### Searching crystals of space group P-6m2 for a given elastic constant C13

We want to find, among 13 crystals of space group P-6m2, one with an elastic constant C13 of 39 GPa (within 4 GPa). Each candidate is calculated in turn using PET-OMat-S in UPET. Earlier calculations give the mean nearest-neighbour distance for every candidate, listed below.

```
candidate,mean nearest-neighbour distance (Å)
Cd2Ni6HgPb3,2.66
Mn4AlInC2,2.16
Fe2GeSn,2.53
Ta4AlGeC2,2.34
Rb2HfCdS4,2.65
InNi4Sb,2.52
Sc2InBi3,3.04
NbCrN2,2.12
CaYMg4,3.19
Cu2SnBi,2.64
Al2NiAg,2.55
Ni2HgSn,2.62
V3Mn3Sn2,2.53
```

In crystals of space group P-6m2, the mean nearest-neighbour distance and elastic constant C13 have tended to move in opposite directions in earlier results: a larger mean nearest-neighbour distance mostly means a lower elastic constant C13. That guides the search.

1. Starting with InNi4Sb, the calculated elastic constant C13 is 70 GPa.
2. The value is above the target. A crystal with a larger mean nearest-neighbour distance is needed, so I took Cd2Ni6HgPb3 (mean nearest-neighbour distance of 2.66 Å), and it gives 56 GPa.
3. That is too high, so the next candidate should have a larger mean nearest-neighbour distance: Sc2InBi3, with 3.04 Å. It gives 39 GPa.

This crystal matches the target within tolerance, which ends the search.